The biaxial strain in the (001) plane at which the mean nearest-neighbour distance of HfSi4GeN8 (Pm) reaches 1.7716 Å, within 0.0008 Å, was sought by calculations at the GFN1-xTB level with tblite. Only the settings -2.4, -1.2, 0, +1.2 and +2.4 % can be used for the runs.

The first run, at 0 %, gave 1.7691 Å.

So far the result is too low. It is known that stretching a crystal usually moves its atoms apart. Accordingly, +1.2 % is chosen as the next setting, and 1.7732 Å is obtained.

The search is ended without a suitable setting. For the neighbouring settings 0 % and +1.2 %, results on either side of 1.7716 Å were obtained, and neither lies within the tolerance. The nearest result, 1.7732 Å, was given by +1.2 %. Linear interpolation between the two places the target at about +0.7 %.